To find where the mean nearest-neighbour distance of Cd4SeS3 (Cm) comes to 2.529 Å, within 0.005 Å, we vary the pressure and calculate each setting with PBE+D3(BJ) in GPAW. We can compute the crystal only at 0, 2, 4 and 6 GPa.

We start at 2 GPa and obtain 2.517 Å.

The value so far is too low. Since pressure usually brings the atoms closer together, the next run moves to 0 GPa, which gives 2.544 Å.

No setting meets the target. The neighbours 0 GPa and 2 GPa bracket 2.529 Å, but both miss it by more than the tolerance allows. Of the two, 2 GPa comes closest with 2.517 Å, and a straight line between them crosses the target near 1.1 GPa.